To find the biaxial strain in the (010) plane at which FeCo2NiB4 (Pm) has a strain normal to the plane of 2.282 % (within 0.200 %), I did a series of PET-OMat-S runs with UPET 0.3.1. We can run at -2, -1, +1 and +2 %, but not at anything in between or beyond those.

The first run, at +2 %, gave -2.095 %.

Because a crystal that is stretched in a plane usually gets thinner across it, a value that is too low tells you which side of the range to search. I therefore went to -1 % and got 1.168 %.

Fitting a straight line to the last two runs points to about -2.0 %. The run at -2 %, as close to that as the settings allow, gave 2.181 %.

That falls within the tolerance, so no further runs were needed.